This search goes through 12 crystals that contain selenium to find one with a formation energy of -1.310 eV/atom, within 0.020 eV/atom. The formation energy is calculated with MACE-MPA-0+D3(BJ) in MACE, one candidate at a time. Earlier calculations give the volume per atom of each candidate, listed in the table below.

```
candidate     structure  volume per atom (Å³)
Sb4Se3S3         P2_1/m                25.816
GaInSe2           P-6m2                27.041
NbAuSe2O7          Cmcm                14.331
Zn2SeS       I2_12_12_1                21.097
WMo3Se6S2            Cm                19.873
In2SeS             P3m1                28.766
Ga2SeS            P-6m2                23.525
Zn2Cd2TeSe3         R3m                27.152
Bi4Te3Se2S           Pm                30.863
Bi2Te2Se           R-3m                32.072
ZrHfTiSiSe8         I-4                21.954
LiSbSe2          P4/nmm                23.456
```

Since earlier results for crystals that contain selenium show that a larger volume per atom mostly comes with a higher formation energy, the volume per atom gives us a hint about where to look. We begin with In2SeS. Its calculated formation energy is -0.549 eV/atom. Because the result is too high, we choose NbAuSe2O7, whose volume per atom of 14.331 Å³ is smaller. Its result is -1.299 eV/atom. Here we have found the crystal we wanted, after two runs.